## Dependence of the mean nearest-neighbour distance of Ti (hcp) on shear strain between [0001] and [11-20]

Calculations with PET-OMat-S in UPET are used to find the shear strain between [0001] and [11-20] that gives Ti (hcp) a mean nearest-neighbour distance of 2.78 Å, with a tolerance of 0.01 Å. Runs are available at 0, +2.25, +4.5 and +6.75 % and at no intermediate or further settings.

The first run, at 0 %, gives 2.88 Å. The first run used a setting at one end of the available range, and the result was too high. Only settings on one side are therefore left, and +2.25 % was run next. It gave 2.85 Å.

The straight line through the two most recent results crosses the target at about +7.5 %. At +6.75 %, the nearest setting available, the result is 2.79 Å. This is within the tolerance, so the search ends after three runs.